The aim is to find the biaxial strain in the (0001) plane at which the band gap of SnS2 (CdI2 type) reaches 1.057 eV, within 0.010 eV. Calculations with PBE+D3(BJ) in SIESTA are used to answer this. Calculations are available only at the settings -2.4, -1.6, -0.8 and 0 %.

A first calculation at -0.8 % gives a value of 0.973 eV.
A second point is needed, as the value is too low but one run cannot show which way to go. At 0 %, the result is 0.889 eV.
A straight line through the last two runs reaches the target at about -1.60 %. The nearest available setting is -1.6 %, which gives 1.053 eV.
The result falls within the tolerance, which ends the search after three runs.